A wanted surface energy and where to find it among films with (11-20) faces

Among 14 films with (11-20) faces, we look for one whose surface energy equals 0.32 J/m² to within 0.08 J/m². The surface energy is calculated with PBEsol in Quantum ESPRESSO 7.5, one candidate after another.

The table below gives the mean nearest-neighbour distance of every candidate, taken from earlier calculations.

\begin{tabular}{lrrr}
\hline
candidate & crystal structure & film & mean nearest-neighbour distance (Å) \\
\hline
Zn3Cd2S5(11-20) & R3m & 5.9 Å & 2.312 \\
Na2TaNbO6(11-20) & R-3 & 11.0 Å & 1.967 \\
AlGa2N3(11-20) & P3m1 & 7.9 Å & 1.873 \\
SrBi2O6(11-20) & P-31m & 5.6 Å & 2.087 \\
YTaBe2Si2(11-20) & P-3m1 & 3.7 Å & 2.368 \\
Hg3Te2Se(11-20) & P3m1 & 9.1 Å & 2.687 \\
Al3CoCu(11-20) & P3m1 & 8.1 Å & 2.395 \\
Hf2AgN3(11-20) & R-3m & 9.8 Å & 2.042 \\
Sn2SeS(11-20) & R-3m & 4.1 Å & 2.651 \\
ZnCd3Se4(11-20) & P3m1 & 4.2 Å & 2.490 \\
MgZnTe2(11-20) & R3m & 4.4 Å & 2.606 \\
NiPd(11-20) & R-3m & 6.6 Å & 2.482 \\
ZrMoN2(11-20) & P-6m2 & 6.0 Å & 2.063 \\
ZrHf3N4(11-20) & R-3m & 8.0 Å & 2.159 \\
\hline
\end{tabular}

Among films with (11-20) faces, a larger mean nearest-neighbour distance has mostly gone together with a lower surface energy in earlier results. We use this trend to decide which candidate to try next. The search opens with ZrHf3N4(11-20), whose calculated surface energy is 3.03 J/m². As the last result is too high, we pick Hg3Te2Se(11-20), whose mean nearest-neighbour distance of 2.687 Å is larger, and find 0.15 J/m². If we draw a straight line through the last two results, the target falls at a mean nearest-neighbour distance of roughly 2.656 Å. The closest remaining candidate is Sn2SeS(11-20), at 2.651 Å, which yields 0.21 J/m². Since the value is too low, the search turns to a smaller mean nearest-neighbour distance, choosing MgZnTe2(11-20) (2.606 Å). It gives 0.29 J/m². With this result inside the tolerance, we have found the crystal we were looking for.